Question: at which strain along [001] under uniaxial stress does the minimum direct gap of TiO2 (Pbcn) reach 2.696 eV, within 0.004 eV? Answered with PBEsol calculations in VASP 6.6.1. Only the settings -0.5, 0, +0.5 and +1 % are open for runs.

At −0.5 % the calculation gives 2.713 eV. The first run used a setting at one end of the available range, and its value came out too high. Only settings on one side remain, so the next run uses 0 %. It gives 2.695 eV. This is within the tolerance, so the search ends. Interpolated, the setting for exactly 2.696 eV is about −0.028 %.